**Exercise: the biaxial strain in the (110) plane that gives ZnGeP2 (I-42d) a chosen density**

Exercise: at which biaxial strain in the (110) plane does the density of ZnGeP2 (I-42d) reach 4.238 g/cm³, within 0.005 g/cm³? Calculations with r2SCAN in VASP answer this. We may compute the crystal at -1.5, -1, -0.5 and 0 % and at no other setting.

We begin at 0 % and obtain 4.178 g/cm³.
Because stretching a crystal usually lowers its density, a result that is too low calls for −0.5 % next. It gives 4.209 g/cm³.
Drawing a straight line through the last two points puts the target near −0.97 %. We run the nearest setting, −1 %, and get 4.240 g/cm³.
Close enough to 4.238 g/cm³, within the tolerance. Done.